# Determination of the biaxial strain in the (001) plane that yields a prescribed density of states near the Fermi level in Nb2Re2TeSe7 (Pm)

At which biaxial strain in the (001) plane does the density of states near the Fermi level of Nb2Re2TeSe7 (Pm) come to 0.599 states/eV per atom, within 0.004 states/eV per atom? This is determined below with optB88-vdW in SIESTA. The calculations were carried out on structures that had already been relaxed with PBE+D3(BJ). The settings considered here are restricted to -3, -1.5, 0, +1.5 and +3 %.

The first run, at 0 %, yields 0.534 states/eV per atom.

As the value lies below the target and one run alone does not indicate the trend, -3 % is tried next, giving 0.515 states/eV per atom.

The change moved the value away from the target. A run on the opposite side, at +1.5 %, yields 0.565 states/eV per atom.

From a straight line through the two most recent results, the target is expected at about +4.6 %. The run is made at +3 %, the nearest available setting, and gives 0.600 states/eV per atom.

With this value, the target of 0.599 states/eV per atom is met within the tolerance, so the search was ended after four runs.